Question for this entry: at which biaxial strain in the (001) plane does the strain normal to the plane of TaC (rock salt) come to −0.455 % (within 0.050 %)? I answer it with r2SCAN runs in VASP. The settings open to me are -1.6, -0.8, +0.8 and +1.6 %, and nothing else.

The first run, at −1.6 %, gives 0.461 %. The current value is too high, and a crystal that is stretched in a plane usually gets thinner across it. That points me to +0.8 %, which came out at −0.230 %. By a straight line through the last two results, the target lies at about +1.58 %. I ran the nearest setting, +1.6 %, and got −0.459 %. Good enough: the result is within tolerance, and I made three runs in total.